At what biaxial strain in the (001) plane does LaH2 (fluorite) reach a volume per atom of 14.819 Å³, within 0.020 Å³? To find out, I run calculations with PBEsol in the unnamed plane-wave code. For reference, the settings that can be run are 0, +1, +2 and +3 %. Values in between cannot be computed directly.

The run at 0 % comes out at 14.599 Å³. So far the result is too low. It is known that stretching a crystal usually gives it more volume. That points to +2 % as the next setting, and it gives 14.821 Å³. With this result inside the tolerance, the search is complete after two runs. Between the runs, an interpolation puts the exact value of 14.819 Å³ at about +1.98 %.